GeP (single layer): reaching a set mean nearest-neighbour distance by adjusting share of P replaced by As

My target is a mean nearest-neighbour distance of 2.440 Å for GeP (single layer), with a tolerance of 0.004 Å. I vary the share of P replaced by As and calculate each setting with revPBE in SIESTA 5.4.2. Runs are possible only at 0, 33.3, 50, 83.3 and 100 %, so the answer has to come from these settings.

I started at 83.3 %, which gives 2.497 Å.
The value is above the target, and with a single point I cannot tell which way to move. I tried 50 % next and got 2.438 Å.
This result lies within the tolerance, and I ended the search at this point.